## Target Debye temperature of Sn3PbSe4 (Pm-3m): determination of the share of Se replaced by S

At which share of Se replaced by S does the Debye temperature of Sn3PbSe4 (Pm-3m) reach 253 K, within 2 K? Calculations with r2SCAN in the unnamed code answer this. Calculations are available only at 0, 25, 50, 75 and 100 %.

The first run, at 50 %, gives 249 K.

Since the result is too low and the direction is not yet known, a second run at 25 % follows, giving 242 K.

By a straight line through the last two results, the target lies at about 64 %. Run at the nearest setting, 75 %: 258 K.

No setting meets the tolerance. The target 253 K lies between the results for 50 % and 75 %, but neither is close enough. The nearest is 50 %, with 249 K. Linear interpolation reaches the target at about 61 %.